Sought: the biaxial strain in the (001) plane at which FeCoNi2 (Cm) has a volume per atom of 10.42 Å³, within 0.01 Å³. Calculations with LDA in VASP 6.6.1. The available settings are limited to 0, +1, +2 and +3 %.

First run at +1 % gives 10.32 Å³.

Current value: too low. Because stretching a crystal usually gives it more volume, the search moves to +3 % and obtains 10.51 Å³.

By a straight line through the last two runs, the target lies at about +2.1 %. Run at +2 %, the nearest available: 10.42 Å³.

That matches 10.42 Å³ within tolerance, and the search stops here, after three runs.

Each run above, listed in sequence:

```
strain (%)  volume per atom (Å³)
1                          10.32
3                          10.51
2                          10.42
```